The question is which pressure gives Li4MgZnSiGeO8 (Pm) a lattice parameter a of 4.972 Å, with a tolerance of 0.006 Å. PBEsol calculations in the unnamed code settle it. Only the settings 0, 1.5, 3, 4.5 and 6 GPa are available for calculation, and no values in between can be run.

The search begins at 4.5 GPa, with a result of 4.880 Å. It is known that pressure usually shortens the lattice parameters. Because the current value is too low, the next run used 1.5 GPa and obtained 4.937 Å.

By a straight line through the last two runs, the target lies at about −0.3 GPa. Taking the nearest setting, 0 GPa, the result is 4.968 Å. This is within the tolerance. The search is complete after three runs.

All runs are collected in the following table in the order they were carried out.

| pressure (GPa) | a (Å) |
|---|---|
| 4.5 | 4.880 |
| 1.5 | 4.937 |
| 0 | 4.968 |